# Searching crystals that contain bismuth for a target elastic constant C44

Among 11 crystals that contain bismuth, which one comes to an elastic constant C44 of 8 GPa, within 1 GPa? To find out, PBEsol calculations are run in VASP 6.6.1, one crystal at a time.

Earlier calculations give the following values of mean nearest-neighbour distance for the candidates.

| candidate | mean nearest-neighbour distance (Å) |
|---|---|
| NbRuBi (half-Heusler) | 2.6989 |
| LuBi2ClO4 (P4/mmm) | 2.3729 |
| VFeBi (half-Heusler) | 2.5363 |
| TiPbBi2O6 (R3) | 2.0935 |
| Cs2NaBiCl6 (Fm-3m) | 2.9145 |
| RbZnBi (P4/nmm) | 3.1080 |
| K3Bi (P6_3/mmc) | 3.5691 |
| LiBiH6 (R-3) | 1.9229 |
| PbBiO3 (cubic perovskite) | 2.3355 |
| BaPd2Bi2 (P4/mmm) | 2.9449 |
| Ga2BiP (I-42d) | 2.4627 |

To choose among the candidates, we use what earlier results show for crystals that contain bismuth: a larger mean nearest-neighbour distance mostly comes with a lower elastic constant C44.

1. Candidate 1 is NbRuBi. The calculation gives 46 GPa.
2. Above the target. Next is K3Bi, with a mean nearest-neighbour distance of 3.5691 Å, which is larger. The calculation gives 4 GPa.
3. That is below the target, so the next candidate has a smaller mean nearest-neighbour distance: RbZnBi, at 3.1080 Å. It gives 8 GPa.

So this crystal meets the target 8 GPa, and no further candidates need to be checked.